ZnTe (zinc blende), minimum direct gap. Want 1.746 eV, within 0.010 eV. Will scan thickness of a film with (110) faces. PBE calculations in GPAW. We can compute at 4.4, 6.6, 8.7 and 10.9 Å and at no other settings.

At 10.9 Å the value is 1.611 eV. Too low at the first run, which sat at the edge of the settings. So we can only go one way. The next run uses 8.7 Å. Result: 1.747 eV. This is within the tolerance of the target. The search ends.